Finding the strain along [100] under uniaxial stress that gives HfTiB2 (Pmc2_1) the uniaxial stress I want

To find the strain along [100] under uniaxial stress at which HfTiB2 (Pmc2_1) has a uniaxial stress of -10.5 GPa (within 1.0 GPa), I ran a series of PBEsol calculations with CP2K. The calculations can only be done at -2, -1, +1 and +2 %, not at values in between.

At +2 %, the first result is 9.1 GPa. The value so far is too high, and since more stretching needs more tensile stress, the next setting to try is -1 %, which gives -4.9 GPa. A straight line through the last two runs reaches the target at about -2.2 %. The nearest available setting is -2 %, which gives -10.1 GPa. That is within the tolerance of the target, so the search stops here.